Selecting from films with (11-20) faces by electron affinity

One candidate at a time, the electron affinity of 11 films with (11-20) faces is calculated with PBE in CP2K until one lies within 0.1 eV of 3.8 eV. Relaxation of the crystal structures had been done beforehand with PBEsol. The table below lists the band gap for each candidate, taken from earlier calculations.

```
candidate,crystal structure,film,band gap (eV)
In3SbAsP(11-20),P3m1,4.4 Å,1.5
La2MgTiO6(11-20),R-3,8.4 Å,3.1
GaInSbAs(11-20),R3m,6.5 Å,0.2
HgCdTe2(11-20),P3m1,9.2 Å,1.3
CdPbSeS(11-20),R3m,4.2 Å,1.7
Al2GaInSb4(11-20),R3m,8.8 Å,0.7
SnGeSiC(11-20),P3m1,7.4 Å,0.3
Al2AsP(11-20),P3m1,3.9 Å,2.1
Mg3Zn5Ni2O10(11-20),–,"8 Å, Ni at the surface",0.3
ScAlTeC(11-20),R3m,7.6 Å,0.7
La3YO6(11-20),P3m1,5.8 Å,2.5
```

In earlier results for films with (11-20) faces, the electron affinity is mostly smaller where the band gap is larger. This is used to choose the next candidate. A first calculation, for GaInSbAs(11-20), yields an electron affinity of 4.4 eV. The value lies above the target, so the search turns to a larger band gap and takes Al2GaInSb4(11-20), at 0.7 eV. This gives 4.0 eV. Since the result is above the target, the next candidate has a larger band gap. The choice is HgCdTe2(11-20) (1.3 eV), which gives 3.9 eV. Thus the crystal being looked for is found after three runs.